The question is which thickness of a film with (110) faces gives Na2BrF (P4/mmm) a mean nearest-neighbour distance of 2.526 Å, to within 0.004 Å. I answered it with PET-MAD-S 1.6 calculations in UPET. Runs are only available at 5.6, 8.4, 11.2 and 14 Å.

The first run, at 5.6 Å, gives 2.452 Å.

Since the starting run used an extreme setting and fell short, everything left lies on one side of it. 8.4 Å is next and gives 2.486 Å.

Right direction, but not far enough, so next is 14 Å: 2.526 Å.

That is close enough, so the search stops after three runs.

For reference, here are all the runs in the order they were made.

| thickness (Å) | mean nearest-neighbour distance (Å) |
|---|---|
| 5.6 | 2.452 |
| 8.4 | 2.486 |
| 14 | 2.526 |